We search for the biaxial strain in the (110) plane that brings the mean nearest-neighbour distance of Sr2TiNbO6 (P4/mmm) to 2.0974 Å within 0.0010 Å, using PBEsol in VASP. We can run calculations only at -2.4, -1.6, -0.8 and 0 %.

Starting at -0.8 %, the result is 2.1154 Å. The current result is too high, and stretching a crystal usually moves its atoms apart. The search therefore tries -2.4 % next and obtains 2.0970 Å. The result lies within the tolerance, which ends the search after two runs. Between the calculated points, the value reaches exactly 2.0974 Å at roughly -2.365 %.